## Setting biaxial strain in its plane to obtain a target ionisation energy for SiGe2P3 (single layer)

Runs with PBE+D3(BJ) in VASP were made to find the biaxial strain in its plane at which SiGe2P3 (single layer) had an ionisation energy of 5.627 eV, within 0.006 eV. Structural relaxation had been done earlier with PBE, and those structures were used as input. The set of settings at which runs could be made was restricted to 0, +1.5, +3 and +4.5 %.

Starting at 0 %, the calculated value was 5.701 eV. A value that was too high came from the first run, which had used the setting at the end of the range. The search therefore continued with +1.5 % on the only side left, and this run gave 5.680 eV. Following a straight line through the last two points, the target was expected at about +5.3 %. The next run, at +4.5 %, gave 5.583 eV. A linear estimate from the last two runs put the target at about +3.1 %, so the next run was made at the nearest available setting, +3 %. It gave 5.628 eV. The tolerance was met at this point, and the search ended.